The question here: at what strain along [100] under uniaxial stress does the volume per atom of TaW (P2/m) reach 16.86 Å³, within 0.01 Å³? We answer it with EAM calculations in LAMMPS. Only the settings -0.5, 0, +0.5 and +1 % can actually be computed here.

The first run, at 0 %, gives 16.82 Å³. The current value is too low. From physics, stretching a crystal usually gives it more volume, so the search moves on to +0.5 %. The result is 16.86 Å³. That is within the tolerance, so the search ends here after two runs.